**Search for the biaxial strain in the (001) plane that gives Al4Cu4PdSn (Cm) a target mean nearest-neighbour distance**

At which biaxial strain in the (001) plane does Al4Cu4PdSn (Cm) have a mean nearest-neighbour distance of 2.483 Å? A deviation of up to 0.001 Å is accepted. The search uses PBEsol calculations run in VASP. The set of accessible settings is limited to 0, +0.5, +1 and +1.5 %.

A first run at 0 % gives 2.478 Å. The current value is too low. It is known that stretching a crystal usually moves its atoms apart. The next setting is chosen on that basis. The run uses +0.5 %. It gives 2.483 Å. The tolerance is met. The search concludes with two runs in total.